This entry looks for the pressure at which Ba3WS6 (Fm-3m) has a change in volume per atom of -8.5 %, within 0.3 %. The runs use PET-MAD-S 1.6 in UPET 0.3.1. No setting other than 1.5, 3, 4.5 and 6 GPa is open for a run.

First run: -2.5 % at 1.5 GPa. The search began at the end of the range. That first value was too high. So the remaining settings all lie on one side. Next comes 3 GPa, which gives -4.7 %. The last two points, joined by a straight line, meet the target at about 5.6 GPa. The closest setting on offer is 6 GPa. There the value is -8.6 %. This is within the tolerance of the target. The search ends.